**Tuning of the mean nearest-neighbour distance of CdHgS2 (R3m) by biaxial strain in the (10-10) plane**

For CdHgS2 (R3m), the biaxial strain in the (10-10) plane giving a mean nearest-neighbour distance of 2.569 Å within 0.001 Å is located with mBEEF calculations in VASP. Calculations can be carried out only at -0.75, 0, +0.75 and +1.5 %.

The calculation at 0 % yields 2.564 Å. It is known that stretching a crystal usually moves its atoms apart. With the current value too low, +1.5 % was therefore chosen next, and 2.575 Å was obtained.

Linear estimation from the last two runs gives about +0.68 %. The run is made at +0.75 %, the closest available, with the result 2.569 Å. With this, 2.569 Å is matched within the tolerance after three runs, and the search is closed.